**Screening crystals of space group P4/mmm for a target Young's modulus**

The aim of this numerical experiment is to find, among 14 crystals of space group P4/mmm, one whose Young's modulus is 104.70 GPa within 10.00 GPa. The Young's modulus is calculated with PBEsol in VASP, one candidate at a time. Earlier calculations provide the mean nearest-neighbour distance for every candidate, and these values are collected in the table below.

| candidate | mean nearest-neighbour distance (Å) |
|---|---|
| LuBi2IO4 | 2.4145 |
| Ba2ZrSnO6 | 2.2435 |
| K2PtBr4 | 2.7030 |
| RbKIBr | 3.4592 |
| BaNa2IN | 2.7131 |
| BaCaS2 | 3.0206 |
| YMgNO | 2.2502 |
| NiPd2Sn | 2.7481 |
| CsScBrCl2 | 2.7784 |
| Co2AgW | 2.5642 |
| CsKH2 | 2.9986 |
| W3Mo | 2.7282 |
| TiIn | 2.9610 |
| Ba2TeSe | 3.3807 |

In earlier results for crystals of space group P4/mmm, those with a larger mean nearest-neighbour distance have mostly shown a lower Young's modulus, and the selection of candidates relies on this. The first candidate is Ba2TeSe, for which the Young's modulus comes out as 50.48 GPa. Since the result lies below the target, we turn to a crystal with a smaller mean nearest-neighbour distance, namely BaCaS2 at 3.0206 Å. It gives 77.02 GPa. By a straight line through the last two results, the target lies near a mean nearest-neighbour distance of 2.6450 Å. K2PtBr4 comes closest among the rest (2.7030 Å) and gives 17.46 GPa. The result for K2PtBr4 moved away from the target, contrary to the rule of thumb, so the mean nearest-neighbour distance is evidently not the only factor. The search continues nonetheless. To raise the value toward the target, a crystal with a smaller mean nearest-neighbour distance is chosen next: LuBi2IO4, at 2.4145 Å, which gives 109.68 GPa. After four runs, LuBi2IO4 is found to meet the target of 104.70 GPa, with a value of 109.68 GPa.